# Finding the thickness of a film with (110) faces that gives Pt (fcc) a chosen mean nearest-neighbour distance

This part searches for a value of the thickness of a film with (110) faces that brings the mean nearest-neighbour distance of Pt (fcc) to 2.6865 Å. Results within 0.0040 Å count as a match. The method is MACE-MPA-0, and the program is MACE. The set of possible settings is 4.2, 9.7, 15.2 and 20.8 Å, and no others can be run.

The first calculation is at 9.7 Å. The result is 2.7215 Å. So far the value is too high. A single run cannot show the direction. The next run is at 15.2 Å. It gives 2.7517 Å. The last step went the wrong way. So the next run is at 4.2 Å, on the other side. It gives 2.6867 Å. The result matches 2.6865 Å within the tolerance. So the search stops after three runs.